# Selecting crystals of space group Cm by formation energy

Among 13 crystals of space group Cm, the target is a formation energy of −0.22 eV/atom to within 0.03 eV/atom. Calculations use PBE+D3(BJ) in GPAW and treat one candidate at a time. The table below lists the volume per atom of every candidate, taken from earlier calculations.

| candidate | volume per atom (Å³) |
|---|---|
| Al8Se5S3 | 23.47 |
| GeSnBi4Te8 | 32.32 |
| W4SeS7 | 17.70 |
| TaNbPdSe6 | 21.16 |
| InSb3Te6 | 30.87 |
| W3TeS5 | 18.63 |
| Ge2SeS3 | 25.93 |
| AsPBr4N2 | 28.30 |
| GaInSb2Te2Se4 | 26.18 |
| Br2Cl3F3 | 22.00 |
| Ga4In2Se3S3 | 24.57 |
| Mo5Te3Se7 | 21.03 |
| ZrHfTaSe6 | 22.94 |

Earlier results show a trend for crystals of space group Cm. Those whose volume per atom is larger mostly have a higher formation energy, and this guides the selection.

1. We start with W3TeS5: −0.80 eV/atom.
2. The result falls short of the target. Moving to a larger volume per atom, we take GaInSb2Te2Se4 (26.18 Å³), which gives −0.29 eV/atom.
3. Joining the last two results by a straight line gives a volume per atom of roughly 27.22 Å³. Among those left, AsPBr4N2 is nearest at 28.30 Å³. It yields −0.20 eV/atom.

This crystal meets the target of −0.22 eV/atom, and the search stops here.